The question for this entry: at which biaxial strain in the (110) plane does the volume per atom of GeS2 (I-42d) reach 25.79 Å³, within 0.06 Å³? We answer it with MACE-MPA-0 calculations in MACE. The setup allows runs at -1.2, 0, +1.2 and +2.4 % and at nothing in between.

We start at 0 % and get 25.34 Å³.

The current result is too low. It helps to recall that stretching a crystal usually gives it more volume. Following that, we moved to +2.4 %, with a result of 25.95 Å³.

The target lies between the results at 0 % and +2.4 %, so the next run is at +1.2 %, between the two. It gives 25.64 Å³.

We stop here with no setting that works. The results for +1.2 % and +2.4 % lie on either side of 25.79 Å³, and these two settings are next to each other, so there is nothing in between to try. Neither is within the tolerance. The closest is +1.2 %, giving 25.64 Å³, and a straight line between the two results crosses the target at about +1.8 %.

The runs described above are listed below in the order in which they were made.

\begin{tabular}{lr}
\hline
strain (\%) & volume per atom (Å³) \\
\hline
0 & 25.34 \\
2.4 & 25.95 \\
1.2 & 25.64 \\
\hline
\end{tabular}